Using Quantum ESPRESSO 7.5 with PBEsol, we change the biaxial strain in the (0001) plane for Ta3CrMo2N6 (P3m1) until its volume per atom lies within 0.01 Å³ of 9.82 Å³. No setting other than -0.5, 0, +0.5 and +1 % can be run.

At 0 %, the first result is 9.89 Å³.

The value so far is too high. Since stretching a crystal usually gives it more volume, the next setting is −0.5 %, which gives 9.82 Å³.

That meets the target 9.82 Å³ within the tolerance. Search complete after two runs.